Using PBE in VASP, we look for the biaxial strain in the (001) plane that brings the volume per atom of YInSiGeO7 (P1) to 13.21 Å³, with a tolerance of 0.02 Å³. The available settings are limited to -1, 0, +1 and +2 %.

Our first try is at 0 %, which gives 13.36 Å³.

Our current value is too high, and stretching a crystal usually gives it more volume. The search therefore moves to −1 %, which gives 13.22 Å³.

The result falls within the tolerance, so the search is finished after two runs.